The question addressed was which of 11 crystals that contain fluorine attains an effective hole mass of 1.6 mₑ, within 0.1 mₑ. The effective hole mass was calculated successively for single candidates, using LDA with GPAW 26.7.0. All structures had been relaxed previously, using PBEsol. The table below gives the band gap of each candidate, as obtained in earlier calculations.

```
candidate            band gap (eV)
SrHF (half-Heusler)          4.215
SrClF (P4/nmm)               5.604
CdF2 (P3_121)                1.959
BaCuSeF (P4/nmm)             1.330
Sr2MgZnF8 (P4/mmm)           4.204
PbF2 (Pnma)                  4.097
RbSO2F (P2_1/m)              4.045
MgHF (half-Heusler)          3.941
ZnF2 (P3_121)                3.582
Be3CdF8 (C2/m)               5.101
BaCuSF (P4/nmm)              1.473
```

Earlier results for crystals that contain fluorine show that those with a larger band gap mostly have a larger effective hole mass. This is used to guide the choice of candidates. For SrHF, calculated first, the result was 5.0 mₑ. The value exceeds the target. Accordingly, BaCuSeF, whose band gap is smaller at 1.330 eV, was calculated next and yielded 0.6 mₑ. A linear estimate from the last two results placed the target at a band gap of about 1.986 eV. The nearest candidate left was CdF2 (1.959 eV), which gave 1.6 mₑ. This crystal meets the tolerance and is recorded as the result of the search, which required three runs.